Of 8 crystals of space group P-4m2, which reaches a mean nearest-neighbour distance of 2.126 Å, within 0.020 Å? Calculations with SCAN in VASP answer this, one candidate at a time.

The mean atomic mass of each candidate is already known:

```
candidate  mean atomic mass (u)
SiGe2Sn                   73.01
Cd2TeS                    96.12
GaIn5N6                   60.66
InAlN2                    42.45
LaNbO4                    49.30
Zr2AlSb3                  95.79
GaInSb2                  107.02
InCuSe2                   84.08
```

Earlier results for crystals of space group P-4m2 show that a higher mean atomic mass mostly goes with a larger mean nearest-neighbour distance. This guides the choice of candidates. For InAlN2, the first candidate, the mean nearest-neighbour distance is 1.972 Å. The value lies below the target, so GaIn5N6 is chosen for its higher mean atomic mass, 60.66 u. It yields 2.115 Å. This meets the target within the tolerance, so the search ends here with this crystal.